Goal: find, among 13 crystals of three elements, one with a minimum direct gap of 4.7 eV (±0.1 eV). Each candidate is calculated in turn with LAK in VASP. All structures had been relaxed with r2SCAN before these runs. Each candidate's mean atomic mass is known in advance:

| candidate | structure | mean atomic mass (u) |
|---|---|---|
| ScAsO4 | I-4 | 31 |
| GaAgTe2 | I-42d | 108 |
| MgIn2O4 | spinel | 45 |
| Zn7SeS6 | Imm2 | 52 |
| GaInN2 | Pna2_1 | 53 |
| MnSiN2 | Pna2_1 | 28 |
| ScTaO4 | I4_1md | 48 |
| Sr3Cd2O5 | Immm | 57 |
| Al2HgTe4 | I-4 | 109 |
| ZnSnN2 | P2_1/c | 53 |
| Ge2SnO6 | C2/c | 40 |
| CrMoO6 | Amm2 | 30 |
| SiGeO4 | P321 | 27 |

The choice uses a trend from earlier results for crystals of three elements: where the mean atomic mass is higher, the minimum direct gap is mostly smaller.

Al2HgTe4 goes first and gives a minimum direct gap of 1.6 eV. Fell short. Next, Zn7SeS6, whose mean atomic mass is lower at 52 u, gives 2.9 eV. As the value fell short of the target, MnSiN2, whose mean atomic mass is lower at 28 u, was calculated next and gave 3.1 eV. Too low. A lower mean atomic mass should help, so the next candidate is SiGeO4, with a mean atomic mass of 27 u. It gives 4.6 eV. It matches 4.7 eV, which ends the search after four runs.